Data for H5C5N3O (P-1): volume per atom against pressure

The pressure at which the volume per atom of H5C5N3O (P-1) comes to 7.52 Å³, within 0.06 Å³, is sought. Calculations were performed with HSE06+D3(BJ) in the unnamed plane-wave code. No settings other than 0, 2, 4, 6 and 8 GPa were considered in the calculations.

At 0 GPa, the first run yields 9.59 Å³. The next run used 4 GPa, which gave 7.99 Å³. This setting was chosen on the side indicated by physics, since pressure lowers the volume per atom and the preceding value was too high. By a linear estimate from the last two runs, the target lies at about 5.2 GPa. The run is made at the nearest available setting, 6 GPa, and gives 7.62 Å³. Continuing in the same direction, a run at 8 GPa is made, as the last step fell short. It yields 7.33 Å³. The closest result, 7.62 Å³, was obtained with 6 GPa, but it lies outside the tolerance, as does the result for the other neighbouring setting. Of the two settings, 6 GPa and 8 GPa, neither reaches 7.52 Å³, which lies between their results. Linear interpolation gives about 6.7 GPa.